Our aim was to locate the biaxial strain in the (001) plane at which TeSe11 (C2) has a band gap of 0.293 eV, allowing a deviation of 0.020 eV, and we did this through a series of PBE+D3(BJ) calculations in GPAW. The set of settings we were able to run comprises -1.2, 0, +1.2 and +2.4 % and nothing else.

A first run at 0 % yielded 0.333 eV. The result lay too high. To learn which way to move, we ran a second calculation at +1.2 %, giving 0.433 eV.

Since the previous step led away from the target, the next run was placed on the opposite side, at -1.2 %, giving 0.228 eV. The search ended without a setting that meets the tolerance. The target of 0.293 eV lies between the results for the neighbouring settings -1.2 % and 0 %, but neither comes close enough, and the nearer of the two is 0 % with 0.333 eV. A straight line between the two results reaches the target at about -0.5 %.

The following table gathers the runs covered so far and keeps them in the order in which they were done.

| strain (%) | band gap (eV) |
|---|---|
| 0 | 0.333 |
| 1.2 | 0.433 |
| -1.2 | 0.228 |